This entry looks for the biaxial strain in the (001) plane at which CdTe (zinc blende) has a strain normal to the plane of 1.940 %, within 0.200 %. The runs use PBEsol in ABINIT. Calculations can be run at -1.5, -0.75, +0.75 and +1.5 % and at no other settings.

First run: -2.068 % at +1.5 %. The value so far is too low. It is known that a crystal that is stretched in a plane usually gets thinner across it. The next setting is therefore -0.75 %. It gives 0.991 %. A linear estimate from the last two runs puts the target near -1.45 %. The run is made at -1.5 %, the closest available setting. The result is 2.024 %. The result meets the target within the tolerance. No further runs are needed.

The complete set of runs is tabulated here in sequence.

| strain (%) | normal strain (%) |
|---|---|
| 1.5 | -2.068 |
| -0.75 | 0.991 |
| -1.5 | 2.024 |